**Finding a crystal with a set volume per atom among crystals of space group R3m**

Which of 16 crystals of space group R3m has a volume per atom of 29.7 Å³, within 0.7 Å³? I calculate the volume per atom one candidate at a time with LDA in CP2K.

Known values of the mean atomic mass for the candidates:

```
candidate   mean atomic mass (u)
Al4AsP3                    34.47
Zn6CdO7                    44.05
In4CdAs4S                  90.34
Al3InBAs5                  58.12
GeBiSbSe4                 102.75
B4AsPN2                    22.14
Sc2Al2GaN5                 28.36
ZnPbTeSe                  119.79
ZnSnPbS4                   74.22
NiSe                       68.83
V6Bi3Sb                   105.44
InBP2                      46.89
AlInSbAs                   84.62
Sb2Te2Se                  115.54
Ga3BP4                     42.98
MgCuPBr                    49.68
```

I rely on a trend from earlier results for crystals of space group R3m: those whose mean atomic mass is higher mostly have a volume per atom that is larger.

My first run is for InBP2. The volume per atom is 17.6 Å³. That is too low, so I turn to a crystal with a higher mean atomic mass: V6Bi3Sb, at 105.44 u. It gives 17.8 Å³. The result is below the target. Next is ZnPbTeSe, whose mean atomic mass is higher at 119.79 u. It gives 31.8 Å³. Fitting a straight line to the last two results gives a mean atomic mass of about 117.64 u. The nearest candidate left is Sb2Te2Se, at 115.54 u, which gives 29.2 Å³. The result is close enough to 29.7 Å³. I take this crystal as the answer.